Using PBEsol in GPAW, we look for the pressure at which the change in volume per atom of Ca3Au8 (Im-3m) equals -5.43 % to within 0.20 %. Keep in mind that calculations are available only at 1.5, 3, 4.5 and 6 GPa, so the answer has to be one of these settings.

Starting at 3 GPa, we find -3.84 %.

The value is above the target. With only one point we cannot yet tell the direction, so we try 1.5 GPa, which gives -2.08 %.

From the last two runs, a linear estimate gives roughly 4.4 GPa. The closest available choice is 4.5 GPa, where we find -5.32 %.

That is within the tolerance, which ends the search after three runs.

Below, the runs described above are listed in the order in which they were carried out.

```
pressure (GPa)  change in volume (%)
3                              -3.84
1.5                            -2.08
4.5                            -5.32
```